**Picking one of the crystals of space group P3m1 by its minimum direct gap**

Using WC in GPAW 26.7.0, the minimum direct gap of 10 crystals of space group P3m1 is calculated one at a time until one comes to 2.207 eV, within 0.060 eV.

From earlier calculations, the formation energy of each candidate is already known. Here they are:

<table>
<tr><th>candidate</th><th>formation energy (eV/atom)</th></tr>
<tr><td>ZnCdSe2</td><td>-0.5921</td></tr>
<tr><td>CdZnS2</td><td>-0.7010</td></tr>
<tr><td>Be3CdS4</td><td>-0.9022</td></tr>
<tr><td>AlSiCN</td><td>-0.8275</td></tr>
<tr><td>ScInO3</td><td>-2.5128</td></tr>
<tr><td>Zn3HgSe2S2</td><td>-0.5832</td></tr>
<tr><td>Ga3As2P</td><td>-0.3255</td></tr>
<tr><td>ScInN2</td><td>-0.8621</td></tr>
<tr><td>InSiCN</td><td>-0.0896</td></tr>
<tr><td>ZnCdSeS</td><td>-0.6581</td></tr>
</table>

What helps here is that, for crystals of space group P3m1, earlier results show a higher formation energy mostly going with a smaller minimum direct gap. I picked candidates on that basis.

I started with ZnCdSeS, which gave 1.094 eV. Too low, so the search moved to a lower formation energy. The next candidate, Be3CdS4 with -0.9022 eV/atom, gave 1.966 eV. The result lies below the target. The next candidate was ScInO3, with a lower formation energy of -2.5128 eV/atom, and it gave 2.221 eV. Since that is close enough to 2.207 eV, this crystal is the one the search was meant to find, and the search ends after three runs.